Using PBEsol in Quantum ESPRESSO 7.5, we calculate the density of states near the Fermi level of 15 crystals that contain boron one by one until one comes within 0.03 states/eV per atom of 0.37 states/eV per atom.

The table below lists the volume per atom for each candidate, as found in earlier calculations.

```
candidate         volume per atom (Å³)
Ga2BSb3 (P3m1)                   24.77
B2PN (P-3m1)                      7.63
AlMoB (Cmcm)                     11.45
AlAg2BC2 (P-6m2)                 11.90
MnB (I4_1/amd)                    8.02
InBAsN (R3m)                     14.77
FeNiW4B4 (C2/m)                  10.14
SrPt6B2 (P6/mmm)                 16.43
FeCoB2 (P2_1/m)                   7.62
InB3P4 (P-4m2)                   14.28
Zr2Hf3B4N (R3m)                  13.43
Ru2MoB4 (Immm)                    9.12
Mn2InB2 (Cmmm)                   10.16
Ni6BAs2 (P-62m)                  10.74
FeCoNi2B2 (Fmm2)                  8.52
```

Earlier results for crystals that contain boron show that those with a larger volume per atom mostly have a lower density of states near the Fermi level. We use that to pick the next candidate.

1. Starting with FeCoB2, we get 0.66 states/eV per atom.
2. That is too high. The next candidate, AlAg2BC2, has a larger volume per atom (11.90 Å³) and gives 0.24 states/eV per atom.
3. A straight line through the last two results puts the target at a volume per atom of about 10.58 Å³. Of the candidates left, Ni6BAs2 comes nearest (10.74 Å³), and it gives 0.26 states/eV per atom.
4. That is too low. The next candidate, Ru2MoB4, has a smaller volume per atom (9.12 Å³) and gives 0.47 states/eV per atom.
5. A linear estimate from the last two results points to a volume per atom of roughly 9.89 Å³. The closest remaining candidate is FeNiW4B4, at 10.14 Å³, which gives 0.38 states/eV per atom.

This is close enough to the target of 0.37 states/eV per atom, so the search ends with this crystal after five runs.